The goal is to find which of 14 crystals that contain carbon has an effective electron mass of 0.72 mₑ, within 0.05 mₑ. The effective electron mass is calculated with PBE in Quantum ESPRESSO 7.5, one candidate at a time. We begin with known values. The following table gives the band gap of each candidate from earlier calculations.

| candidate | structure | band gap (eV) |
|---|---|---|
| GeSiC2 | P-4m2 | 1.512 |
| Si2CO6 | C222 | 5.918 |
| Si3SnC4 | Amm2 | 0.878 |
| TiCO4 | I4_1/amd | 2.118 |
| SiSnC2 | P3m1 | 1.055 |
| Na4ZrCO6 | C2 | 3.506 |
| MnSiCO | Cm | 1.194 |
| SiGeC14 | Imm2 | 1.555 |
| Al2CS | R3m | 0.905 |
| Li2CO3 | P6_3/m | 5.008 |
| NaLiCO3 | C2/m | 4.204 |
| Ag4SiCO6 | C2 | 0.714 |
| BaCO3 | Pnma | 4.368 |
| Si3SnC4 | R3m | 0.582 |

We use a trend to guide the search. For crystals that contain carbon, earlier results link a larger band gap to a larger effective electron mass in most cases.

First, Li2CO3 is calculated. The result is 1.25 mₑ. The value lies above the target. A crystal with a smaller band gap is therefore next. This is NaLiCO3, at 4.204 eV. The result is 0.71 mₑ. This crystal meets the target. No further candidates need to be checked.